**Determination of the pressure at which HgF (I4/mmm) reaches a target density**

Objective: find the pressure at which the density of HgF (I4/mmm) reaches 9.65 g/cm³ within 0.02 g/cm³. Each run is an HSE06+D3 calculation in VASP 6.6.1. Runs are available only at the following settings: 0, 0.5, 1 and 1.5 GPa.

Run 1, at 1 GPa: 9.83 g/cm³. The current result is too high. It is known that pressure raises the density. Accordingly, 0 GPa is chosen next. Result: 9.49 g/cm³. A straight line through the last two runs reaches the target at about 0.47 GPa. The nearest available setting is 0.5 GPa, which gives 9.65 g/cm³. This value lies within the tolerance around the target of 9.65 g/cm³, so the search stops here.